An effective electron mass of 0.264 mₑ, within 0.030 mₑ, is wanted from one of 9 crystals that contain titanium. Calculations with r2SCAN in VASP test the candidates one after another. We already know the minimum direct gaps from earlier calculations. They are:

| candidate | minimum direct gap (eV) |
|---|---|
| BaTiAl2O6 (R32) | 1.898 |
| ZrHfTiO6 (P3m1) | 2.422 |
| BaSc2TiO6 (R32) | 2.522 |
| TiSnS4 (P-4m2) | 0.638 |
| TiSnPb2O6 (R3m) | 3.134 |
| ZrTiSn2S8 (C2/m) | 0.512 |
| BaTiS3 (P3m1) | 1.045 |
| ZrTi2Ge3O9 (P4/mmm) | 1.599 |
| TiNiSi (half-Heusler) | 1.540 |

Among crystals that contain titanium, those with a larger minimum direct gap mostly have a larger effective electron mass, according to earlier results. The search follows this. TiSnPb2O6 is tried first. Its effective electron mass is 1.011 mₑ. The value is too high. Next comes BaTiAl2O6, whose minimum direct gap is smaller, at 1.898 eV. It gives 1.081 mₑ. With BaTiAl2O6, the value moved away from the target. So the minimum direct gap does not settle the result by itself. We keep searching. Since the value is too high, the next candidate has a smaller minimum direct gap. That is TiSnS4, with 0.638 eV. Its result is 0.530 mₑ. Since the value is too high, the next candidate has a smaller minimum direct gap. That is ZrTiSn2S8, with 0.512 eV. Its result is 0.272 mₑ. This crystal fits. No further candidate is needed.